## Crystals of space group Pm-3m that contain boron: selection by elastic constant C11

Task: find which of 14 crystals of space group Pm-3m that contain boron has an elastic constant C11 of 188.46 GPa, within 9.00 GPa. The elastic constant C11 is calculated for one candidate at a time with PET-OMAD-S in UPET.

The candidates and their mean nearest-neighbour distances, as obtained in earlier calculations, are listed here.

| candidate | mean nearest-neighbour distance (Å) |
|---|---|
| YB6 | 1.8159 |
| MgNi3B | 2.0681 |
| Ti3PbB | 2.3354 |
| SrB6 | 1.8901 |
| LaB6 | 1.8620 |
| Sc3SnB | 2.4913 |
| LaRh3B | 2.2943 |
| Ti3AlB | 2.2931 |
| CaB6 | 1.8597 |
| Sc3TlB | 2.5053 |
| Sc3PbB | 2.5059 |
| YRh3B | 2.2447 |
| Sc3InB | 2.5099 |
| ScRh3B | 2.2025 |

In earlier results for crystals of space group Pm-3m that contain boron, mean nearest-neighbour distances and elastic constants C11 mostly moved in opposite directions: a larger mean nearest-neighbour distance, a lower elastic constant C11. This trend guides the selection here.

Starting with SrB6, the calculated elastic constant C11 is 388.05 GPa. Since the result is above target, Sc3PbB is chosen for its larger mean nearest-neighbour distance of 2.5059 Å. It gives 191.12 GPa. This is the crystal that was looked for, and the search ends.